For ScInN2 (P-6m2), the aim was to find the strain along [0001] under uniaxial stress at which the mean nearest-neighbour distance reaches 2.150 Å, to within 0.001 Å. The calculations were made with PBE in Quantum ESPRESSO 7.5. Please keep in mind that the runs are restricted to 0, +1.2, +2.4 and +3.6 %.

The starting point was 0 %, where the result was 2.165 Å. With the extreme setting of the first run giving too high a result, every remaining candidate lay on a single side of it. Of these, +2.4 % was tried next, and the calculation returned 2.152 Å. The value moved toward the target without reaching it. Continuing in the same direction, the run at +3.6 % gave 2.146 Å. The target of 2.150 Å falls between the results for the neighbouring settings +2.4 % and +3.6 %. Since neither result is within the tolerance, no setting qualifies. The best available is +2.4 %, with 2.152 Å, and a linear estimate between the two results gives about +2.8 %.